Which of 12 films that contain tin has an ionisation energy of 4.48 eV, within 0.08 eV? The ionisation energy is calculated with PBEsol in GPAW, one candidate at a time. The mean nearest-neighbour distance of every candidate is known from earlier calculations:

| candidate | crystal structure | film | mean nearest-neighbour distance (Å) |
|---|---|---|---|
| SnPb2S3(010) | Immm | 8.8 Å | 2.824 |
| Na4SnS4(001) | P-42_1c | 13.9 Å | 2.571 |
| TiSnS4(110) | Imma | 10.0 Å | 2.376 |
| MgSn2O5(001) | Cmcm | 5.1 Å | 1.958 |
| CdSnP2(11-20) | P3m1 | 4.2 Å | 2.439 |
| Na2ZnSnO4(010) | C2/m | 4.7 Å | 2.039 |
| Sn2SeS(100) | Pmn2_1 | 6.2 Å | 2.555 |
| SnPbTe2(110) | P4/mmm | 9.5 Å | 3.075 |
| Rb2SnCl6(111) | Fm-3m | 11.7 Å | 2.670 |
| Ge4SnTe5(010) | Cm | 6.3 Å | 2.703 |
| Ge2SnTe2Se(010) | Cm | 4.2 Å | 2.776 |
| K2Sn2SbAs(10-10) | – | 7 Å, Sb at the surface | 2.909 |

In earlier results for films that contain tin, those with a larger mean nearest-neighbour distance mostly have a lower ionisation energy. The choice of candidate follows this trend.

The search starts with Rb2SnCl6(111), which gives 6.89 eV. The value exceeds the target, which points to a larger mean nearest-neighbour distance. SnPbTe2(110), with 3.075 Å, gives 4.09 eV. Drawing a straight line through the two latest points gives a mean nearest-neighbour distance near 3.019 Å, so K2Sn2SbAs(10-10) (2.909 Å) is next. It gives 3.36 eV. For K2Sn2SbAs(10-10), the result moved away from the target. The mean nearest-neighbour distance is only a rough guide, and another candidate comes next. Since the result lies below the target, Ge4SnTe5(010) comes next, with a smaller mean nearest-neighbour distance of 2.703 Å. Its value is 4.68 eV. The last two results, joined by a straight line, place the target at a mean nearest-neighbour distance of about 2.734 Å. Ge2SnTe2Se(010), at 2.776 Å, is nearest and gives 4.50 eV. The search ends here. This crystal meets the target of 4.48 eV.